The goal is a crystal with an elastic constant C44 of 48.5 GPa, within 3.0 GPa, from among 8 crystals of the Cu3Au type. Each candidate is computed separately using AM05 in SIESTA 5.4.2. Values of the volume per atom from earlier calculations are given below for all candidates.

```json
[
  {"candidate": "Ni3Au", "volume per atom (Å³)": 11.98},
  {"candidate": "Cu3Ag", "volume per atom (Å³)": 12.69},
  {"candidate": "InAg3", "volume per atom (Å³)": 18.12},
  {"candidate": "NaPb3", "volume per atom (Å³)": 29.28},
  {"candidate": "Ag3Au", "volume per atom (Å³)": 16.94},
  {"candidate": "NaIn3", "volume per atom (Å³)": 25.11},
  {"candidate": "NaCd3", "volume per atom (Å³)": 21.92},
  {"candidate": "NaSn3", "volume per atom (Å³)": 26.04}
]
```

Previous results for crystals of the Cu3Au type relate the two properties. Those with a larger volume per atom mostly have a lower elastic constant C44, and this directs the choice.

The first candidate is Cu3Ag. Its elastic constant C44 comes out as 98.2 GPa. The result exceeds the target. The next candidate should have a larger volume per atom, and NaCd3, at 21.92 Å³, is chosen. It yields 20.0 GPa. A straight line through the two most recent points reaches the target at a volume per atom of roughly 18.56 Å³. The nearest candidate left is InAg3, at 18.12 Å³, and its result is 49.7 GPa. This crystal fulfils the condition. The search ends after three runs.